**Searching crystals that contain phosphorus for a chosen Debye temperature**

Which of 9 crystals that contain phosphorus has a Debye temperature of 252.51 K, within 10.00 K? We calculate the Debye temperature for one candidate at a time with PBEsol in VASP. The candidates and their known mean atomic mass are as follows.

```
candidate        mean atomic mass (u)
AlGa3P4 (P3m1)                   45.0
Mg2PI (R-3m)                     51.6
GaTlAsP (Pmm2)                   95.0
AlGaIn3P5 (R3m)                  59.6
GaRu2P (P2_1)                    75.7
KCdP (P4/nmm)                    60.8
Mo2AsP (P-6m2)                   74.4
Ba2PI (R-3m)                    108.1
Li2TaPO6 (R3)                    32.2
```

Earlier results for crystals that contain phosphorus link the two properties: a higher mean atomic mass usually means a lower Debye temperature. We use this to choose.

The first calculation, for AlGa3P4, gives a Debye temperature of 446.13 K.

This lies above the target. We move to a higher mean atomic mass and pick Mo2AsP (74.4 u). It gives 529.69 K.

Mo2AsP breaks the rule, since its result moved away from the target. The mean atomic mass alone does not decide. We continue. Since the value is too high, the next candidate has a higher mean atomic mass. That is Ba2PI, with 108.1 u. Its result is 177.86 K.

With a straight line through the last two results, we expect the target near a mean atomic mass of 100.9 u. We take GaTlAsP (95.0 u) and get 256.17 K.

That matches the target of 252.51 K. The search ends here.